The strain along [111] under uniaxial stress is sought at which the density of Co (fcc) reaches 8.847 g/cm³, within 0.005 g/cm³. This is answered by calculations with MEAM in LAMMPS. Available settings: -0.75, 0, +0.75 and +1.5 %. No other settings can be run.

At +0.75 %, a first value of 8.818 g/cm³ is obtained. 0 % is chosen next. The reason is that the current value is too low and stretching a crystal usually lowers its density. The run at 0 % gives 8.850 g/cm³. The tolerance is met, so no further runs are needed.